Among 14 crystals that contain magnesium, we seek a band gap of 6.376 eV, within 0.200 eV. Each trial is one HSE06 calculation in VASP. Structures: relaxed with r2SCAN before the calculations reported here. For each candidate, the mean atomic mass is given:

```json
[
  {"candidate": "Mg4CdSe2S3 (R3m)", "mean atomic mass (u)": 46.38},
  {"candidate": "CsMgSb (P4/nmm)", "mean atomic mass (u)": 92.99},
  {"candidate": "MgGa2Se4 (I-42m)", "mean atomic mass (u)": 68.52},
  {"candidate": "MgZrTiO5 (Cmc2_1)", "mean atomic mass (u)": 30.42},
  {"candidate": "MgCdGe2O4 (P4mm)", "mean atomic mass (u)": 43.25},
  {"candidate": "MgO2 (Pa-3)", "mean atomic mass (u)": 18.77},
  {"candidate": "MgZnSe2 (R3m)", "mean atomic mass (u)": 61.91},
  {"candidate": "Mg4Se3O (Pm-3m)", "mean atomic mass (u)": 43.77},
  {"candidate": "MgSiAsP (I2_12_12_1)", "mean atomic mass (u)": 39.57},
  {"candidate": "K2Mg2SbP (P4mm)", "mean atomic mass (u)": 46.59},
  {"candidate": "Ca3MgO4 (Cmmm)", "mean atomic mass (u)": 26.07},
  {"candidate": "MgCu2SnS4 (I-4)", "mean atomic mass (u)": 49.79},
  {"candidate": "MgZn2HgTe4 (P-4m2)", "mean atomic mass (u)": 108.26},
  {"candidate": "Mg2ZnHgTe4 (I-42m)", "mean atomic mass (u)": 103.12}
]
```

For crystals that contain magnesium, earlier results show that those with a higher mean atomic mass mostly have a smaller band gap, so the choice follows mean atomic mass. The first candidate is Mg4CdSe2S3, with a band gap of 3.273 eV. Too low, so the next pick has a lower mean atomic mass: MgO2, 18.77 u, giving 6.292 eV. This crystal meets the tolerance and ends the search.